At which share of Zn replaced by Mg does the formation energy of Zn6TeSe3S2 (Pm) reach -1.1317 eV/atom, to within 0.0300 eV/atom? Calculations with r2SCAN in VASP 6.6.1 answer the question. The available runs cover 0, 16.7, 50, 83.3 and 100 % and nothing in between.

The search opens at 0 %, where the result is -0.8141 eV/atom. An extreme setting was tried first, and the result was too high. The settings on the far side of it do not exist, so the search turns to 16.7 %. This run gives -0.9012 eV/atom. The last two results, joined by a straight line, suggest about 61 %. At 50 %, the nearest setting on offer, the value is -1.1116 eV/atom. With the target reached within the tolerance, no further runs are needed. In total the search took three runs.